The mean nearest-neighbour distance of BiSbTe2 (P3m1) was to be brought to 3.0518 Å, within 0.0005 Å, by choosing the strain along [1-100] under uniaxial stress. Each run used PBE+D3(BJ) in VASP 6.6.1. Runs were possible only at -1.2, 0, +1.2 and +2.4 %.

A first calculation at 0 % returned 3.0501 Å. It is known that stretching a crystal usually moves its atoms apart. Because the current value was too low, +1.2 % was chosen next. It gave 3.0518 Å. This was within the tolerance, and the search for 3.0518 Å ended after two runs.